This search finds the biaxial strain in the (001) plane that brings the mean nearest-neighbour distance of Si3C (P-4m2) to 2.0847 Å, with a tolerance of 0.0030 Å. All runs were done with PBEsol in VASP. Keep in mind that the calculations are available at 0, +1.2, +2.4 and +3.6 % and at no other settings.

A first calculation at 0 % returns 2.0519 Å. The current value is too low, and stretching a crystal usually moves its atoms apart. This points to +1.2 % as the next setting. The run gives 2.0643 Å. Fitting a straight line to the last two runs gives about +3.2 %. The nearest available setting, +3.6 %, yields 2.0894 Å. The target lies between the results at +1.2 % and +3.6 %, so the next run is at +2.4 %, between the two. It gives 2.0768 Å. The target of 2.0847 Å is bracketed by +2.4 % and +3.6 %, two neighbouring settings, and no available setting hits it within the tolerance. We report +3.6 % as the closest, at 2.0894 Å. Drawing a straight line between the two results gives a crossing at about +3.2 %.